### Matching a set density within crystals of two elements

The target is a density of 12.3 g/cm³, with a tolerance of 0.4 g/cm³, among 15 crystals of two elements. Each candidate is calculated in turn with PBE in the unnamed code. Below, each candidate is shown with its mean atomic mass, which is available in advance.

```
candidate         mean atomic mass (u)
Hf3Te (I4/mmm)                     166
PtGe (rock salt)                   134
NbSi (rock salt)                    60
SbS4 (Im-3m)                        50
BaH (P6_3/mmc)                      69
TaC (rock salt)                     96
B3C2 (P-6m2)                        11
MoH6 (P4/mmm)                       15
TiC (Pm-3m)                         30
Na4F (Im-3m)                        22
MnF2 (rutile)                       31
Si3Ge2 (P4/mmm)                     46
AlCu (P-1)                          45
WSe4 (R-3m)                        100
Al3Ru4 (R-3m)                       69
```

Earlier results for crystals of two elements show that those with a higher mean atomic mass mostly have a higher density. This guides the choice of candidates.

Starting with SbS4, the calculation gives 3.5 g/cm³. That is too low, so a crystal with a higher mean atomic mass comes next: PtGe, with 134 u. It gives 12.6 g/cm³. That is within the tolerance: the crystal sought is PtGe, with 12.6 g/cm³, found after two runs.